Search over pressure for a prescribed maximum zone-centre phonon frequency without LO shift of InN (wurtzite)

To identify the pressure giving a maximum zone-centre phonon frequency without LO shift of 573.11 cm⁻¹ (tolerance 2.00 cm⁻¹) for InN (wurtzite), we performed PET-OMAD-S calculations in UPET 0.3.1 at several settings. Runs are available at 0, 1.5, 3 and 6 GPa and at no other settings.

The first run, at 0 GPa, gives 553.91 cm⁻¹. Since the first run was made at an extreme setting and the value obtained was too low, the remaining settings all lie on one side. Of these, 3 GPa is the next, and it gives 573.18 cm⁻¹. With the target of 573.11 cm⁻¹ now matched within the tolerance, the search ends after two runs.